We look for the isotropic strain that brings the energy above the undeformed crystal of SiO2 (rutile) to 63 meV/atom, within 3 meV/atom, using PBE calculations in the unnamed plane-wave code. The accessible settings are limited to -3, -2.4, -1.2 and -0.6 %.

A first run at -1.2 % yields 9 meV/atom. -3 % is chosen next, because the value is too low and the energy rises as the crystal is deformed further. It gives 63 meV/atom. The result is close enough to 63 meV/atom, and the search is complete after two runs.